For BaS (rock salt), we want the thickness of a film with (001) faces that gives a minimum direct gap of 3.10 eV within 0.01 eV. Calculations with HSE06@PBE in GPAW settle this. The structures used here come from an earlier relaxation with PBE. We can run the calculations at 9.6, 12.9, 16.1 and 19.3 Å, and at no other settings.

The first run, at 19.3 Å, gives 2.99 eV. Starting from an extreme setting gave a value that is too low. That leaves settings on one side only, and the next run, with 16.1 Å, gives 3.02 eV. We are closer, but not there yet. Going further, to 12.9 Å, gives 3.06 eV. The step helped but did not go far enough. At 9.6 Å, further along, the result is 3.11 eV. That is within the tolerance, which ends the search after four runs.